Calculations with r2SCAN, performed in VASP, are used to determine the pressure at which NaNO3 (R-3c) attains a change in volume per atom of -8.98 %, to within 0.50 %. The set of settings at which calculations were possible is limited to 2, 4, 6 and 8 GPa.

Calculated at 6 GPa, the value is -11.97 %. Being too low, the first value calls for a second run, since the appropriate direction cannot be inferred from one result. At 2 GPa, the value is -5.16 %. On a linear estimate from the last two points, the target should be reached at roughly 4.2 GPa. At 4 GPa, the nearest setting available, the calculation gives -8.98 %. Since this agrees with the target of -8.98 % to within the tolerance, the search concludes after three runs.